We want the density of Hf2SeS3 (P3m1) at 7.0 g/cm³, within 0.1 g/cm³, and need the biaxial strain in the (0001) plane that gets us there. Method: PBE+D3(BJ), program: GPAW. The available settings are limited to -3, -1.5, 0, +1.5 and +3 %, and the answer must be sought among these.

Run 1 at -1.5 % gives 6.8 g/cm³.

With the value too low and knowing that stretching a crystal usually lowers its density, we step over to -3 %. That run gives 7.0 g/cm³. That matches 7.0 g/cm³ within the tolerance. Search finished.